Picking a crystal by its mean nearest-neighbour distance from crystals of space group I4/mmm

Which of 10 crystals of space group I4/mmm has a mean nearest-neighbour distance of 2.0911 Å, within 0.0300 Å? We calculate the mean nearest-neighbour distance for one candidate at a time, with r2SCAN in VASP 6.6.1.

Here are the candidates with their known mean atomic mass:

```
candidate  mean atomic mass (u)
MoGe2                        80
Mn2Ga                        60
Ca2ZrO4                      34
MgSn2SeS2                    67
K2CaF4                       28
KCuO                         40
Ba2GeO4                      59
GaRe3                       157
Ti2Ag                        68
Li2In5Ag                     87
```

Earlier results show a rule for crystals of space group I4/mmm: if the mean atomic mass is higher, the mean nearest-neighbour distance is mostly larger too. The choice follows this rule. The first candidate is Ba2GeO4, with a mean nearest-neighbour distance of 2.1564 Å. This lies above the target. A crystal with a lower mean atomic mass comes next, namely KCuO (40 u), and the result is 2.1166 Å. This crystal meets the target within the tolerance, and the search ends after two runs.